Finding the biaxial strain in the (0001) plane that sets the minimum direct gap of WS2 (P6_3/mmc)

The goal is a minimum direct gap of 1.90 eV for WS2 (P6_3/mmc), within 0.01 eV. We vary the biaxial strain in the (0001) plane and calculate with PBE in CP2K. The crystal structures were relaxed with PBE+D3(BJ) beforehand. Calculations are available only at -0.5, 0, +0.5 and +1 %.

At 0 %, the result is 1.85 eV. The result is too low. To find the direction, we run at +1 % and obtain 1.72 eV.

A straight line through the last two points meets the target near -0.38 %. We take -0.5 %, the nearest setting, which gives 1.92 eV. Results for -0.5 % and 0 % enclose the target of 1.90 eV. These settings are neighbours, and both miss the tolerance. The best result is 1.92 eV, for -0.5 %. Interpolating linearly gives an estimate of about -0.36 %.